The question in this section is which of 8 crystals of space group P-31m has a band gap of 1.632 eV, to within 0.070 eV. The band gap was calculated one candidate at a time with HSE06+D3(BJ) in VASP. Before these calculations, the structures were relaxed using a different method, r2SCAN+D3(BJ). The following table lists the known mean atomic mass of each candidate.

```json
[
  {"candidate": "AlGeTe3", "mean atomic mass (u)": 96.5},
  {"candidate": "AlPbTe3", "mean atomic mass (u)": 123.4},
  {"candidate": "HfNb2Te6", "mean atomic mass (u)": 125.5},
  {"candidate": "Zr2HfS6", "mean atomic mass (u)": 61.5},
  {"candidate": "AlSnTe3", "mean atomic mass (u)": 105.7},
  {"candidate": "ZrHf2S6", "mean atomic mass (u)": 71.2},
  {"candidate": "Zr2PtS6", "mean atomic mass (u)": 63.3},
  {"candidate": "Hf2NbTe6", "mean atomic mass (u)": 135.1}
]
```

In earlier results for crystals of space group P-31m, the mean atomic mass and the band gap mostly move in opposite directions, with a higher mean atomic mass going with a smaller band gap, and this guided the choice. For the first candidate, AlPbTe3, the band gap is 0.000 eV. Since the result is too low, I moved to ZrHf2S6, whose mean atomic mass is lower at 71.2 u, and this gives 1.770 eV. The value is above the target, so the next candidate has a higher mean atomic mass. This is AlGeTe3 (96.5 u), which gives 1.653 eV. Since this is within the tolerance, the search ended here with the crystal that was being looked for, having needed three runs.